We search 13 films that contain silicon for one whose ionisation energy equals 5.207 eV within 0.060 eV. Each candidate in turn gets a calculation with r2SCAN in VASP. The following table collects the band gap of the candidates, as earlier calculations give it.

| candidate | crystal structure | film | band gap (eV) |
|---|---|---|---|
| Ag2HgSiTe4(100) | I-42m | 6.3 Å | 1.2 |
| SiGe3(11-20) | R3m | 7.9 Å, H-capped | 1.4 |
| SiO2(0001) | P3_221 | 12.7 Å | 4.5 |
| SiGeSn2(11-20) | P3m1 | 6.3 Å, H-capped | 1.9 |
| Si6GeC(11-20) | R3m | 3.7 Å | 0.7 |
| SiGe4(100) | C2/m | 11.5 Å, H-capped | 1.3 |
| Si5Ge(100) | Imm2 | 5.8 Å, H-capped | 1.7 |
| TiSiC2(11-20) | P3m1 | 9.7 Å | 1.1 |
| SiGeSn(11-20) | P3m1 | 4.2 Å, H-capped | 2.2 |
| SiGe2(101) | I4_1/amd | 7.7 Å, H-capped | 1.5 |
| NaAlSi(100) | P4/nmm | 12.3 Å | 0.2 |
| HfSi2C3(110) | Cmc2_1 | 14.9 Å | 0.7 |
| SiC(110) | zinc blende | 15.4 Å, H-capped | 2.1 |

To choose among the candidates, the search uses what earlier results show for films that contain silicon, namely that a larger band gap mostly comes with a higher ionisation energy. The first candidate, TiSiC2(11-20), gives 4.311 eV. The result lies below the target. We therefore turn to Si5Ge(100), whose band gap of 1.7 eV is larger, and obtain 4.951 eV. A linear estimate gives a band gap of about 1.9 eV. SiGeSn2(11-20) comes nearest among the remaining candidates, with 1.9 eV, and its result is 5.128 eV. Too low, so we pick a crystal with a larger band gap, namely SiC(110) at 2.1 eV. It yields 5.238 eV. With this result, the search has found the crystal it needs.